Here the search runs over 10 films with (100) faces. The aim is an ionisation energy of 5.72 eV, within 0.06 eV, and each candidate is calculated separately with HSE06@PBE in GPAW 26.7.0. The crystal structures had been relaxed beforehand with another method, PBE. Previous calculations provide the band gap for all candidates. They are shown in the table that follows.

| candidate | crystal structure | film | band gap (eV) |
|---|---|---|---|
| Zn2CdS3(100) | I-4m2 | 5.9 Å | 2.989 |
| Ga4InP5(100) | Imm2 | 5.9 Å | 1.192 |
| Al2GaAs2P(100) | I-4m2 | 8.0 Å | 1.833 |
| CsLiBr2(100) | P4/nmm | 10.5 Å | 5.356 |
| MgSiO3(100) | C2/m | 20.8 Å | 4.955 |
| MgZnO2(100) | Pmn2_1 | 9.9 Å | 3.783 |
| Na5I2Cl3(100) | C2/m | 6.1 Å | 4.043 |
| ZrHfO4(100) | Pmmn | 3.6 Å | 5.531 |
| Al3Ga2As3P2(100) | Imm2 | 4.0 Å | 2.610 |
| In2Se3(100) | Imm2 | 6.2 Å | 2.300 |

For films with (100) faces, previous results indicate that the band gap and the ionisation energy tend to rise together, those with a larger band gap mostly having a higher ionisation energy. We use this to pick candidates.

First we calculate ZrHfO4(100), which gives 7.41 eV. This is too high, so the next candidate should have a smaller band gap: Al2GaAs2P(100), with a band gap of 1.833 eV. It gives 5.71 eV. Since the result is within the tolerance, the search has found its crystal.